# Tuning the in-plane stress of LuRuB (P-62m) by changing the biaxial strain in the (0001) plane

We searched for the biaxial strain in the (0001) plane at which LuRuB (P-62m) had an in-plane stress of 5.6 GPa, allowing a deviation of 0.5 GPa. All runs used PET-OMAD-S in UPET. We could only run calculations at -2, -1, +1 and +2 %, so we limited the search to these settings.

The first run, at −1 %, gave −2.5 GPa. We were too low at this stage. Since more stretching needs more tensile stress, we moved to +1 %, on the side that should correct this. That run gave 2.6 GPa. A straight line through the last two runs reached the target at about +2.2 %. The nearest setting available was +2 %, which gave 5.4 GPa. With 5.4 GPa at +2 %, we had reached the target of 5.6 GPa. The search took three runs.

Here are all of the runs from this walkthrough, listed in the order they were made.

```
strain (%)  in-plane stress (GPa)
−1                           −2.5
1                             2.6
2                             5.4
```